### Finding the biaxial strain in the (001) plane that gives Zr2CN (C2/m) a chosen volume per atom

The question now is at which biaxial strain in the (001) plane the volume per atom of Zr2CN (C2/m) reaches 12.8 Å³, to within 0.1 Å³. I answer it with PBE calculations in VASP. My calculations are limited to the following settings: 0, +1.2, +2.4 and +3.6 %.

Starting at +2.4 %, I find 13.1 Å³. The current result is too high. I use the fact that stretching a crystal usually gives it more volume, so +1.2 % is the natural next step. It gives 12.8 Å³. This is near enough to 12.8 Å³, and the search is finished.